**The density of Sr2HfTiO6 (Amm2) as a function of strain along [010] under uniaxial stress: work so far**

The question for Sr2HfTiO6 (Amm2) is at which strain along [010] under uniaxial stress its density reaches 6.176 g/cm³, within 0.005 g/cm³. We answer it with SevenNet-0 calculations in SevenNet 0.13.0. The available settings are -3, -2, -1 and 0 %, and any answer must come from this list.

At 0 %, the starting point, the result is 6.141 g/cm³.

Our current value was too low. Physics helps here: stretching a crystal usually lowers its density. That fixes the side of the next setting, -1 %, and the run there gave 6.173 g/cm³. This result is inside the tolerance, so the search is complete.